Which of the crystals of the Cu3Au type has the wanted bulk modulus?

Here the question is which of 10 crystals of the Cu3Au type reaches a bulk modulus of 55.4 GPa, within 6.0 GPa. The candidates are calculated with PET-MAD-S 1.6 in UPET, one at a time. The following table shows the mean nearest-neighbour distance of the candidates, as found in earlier calculations.

```
candidate  mean nearest-neighbour distance (Å)
AgPd3                                   2.8000
AlPt3                                   2.7559
Ti3Sn                                   2.9403
GaPt3                                   2.7643
Pt3Sn                                   2.8411
Cu3Pd                                   2.5954
ScPd3                                   2.8100
YIn3                                    3.2618
InPt3                                   2.8394
ThY3                                    3.5815
```

Among crystals of the Cu3Au type, earlier results show a general pattern: where the mean nearest-neighbour distance is larger, the bulk modulus is mostly lower. This helps guide the search. We begin with InPt3. Its bulk modulus comes out as 178.5 GPa. This is above the target. A larger mean nearest-neighbour distance should help. YIn3 has a mean nearest-neighbour distance of 3.2618 Å, and its result is 53.4 GPa. This matches the target within the tolerance, so this crystal is the one we were looking for.